The task is to find the strain along [11-20] under uniaxial stress at which CdS (wurtzite) has a volume per atom of 25.38 Å³, to within 0.01 Å³. Calculations with MACE-MPA-0+D3(BJ), performed in MACE 0.3.16, provide the answer. Each run must use one of the following settings: 0, +1, +2 and +3 %.

The run at 0 % serves as a starting point and gives 25.33 Å³. It is known that stretching a crystal usually gives it more volume. With the present value too low, the search therefore continues with +1 %, and the result is 25.36 Å³. The last two runs suggest, by a linear estimate, a setting of about +1.7 %. The closest one available is +2 %, and it yields 25.39 Å³. Since this is within the tolerance, the search is complete.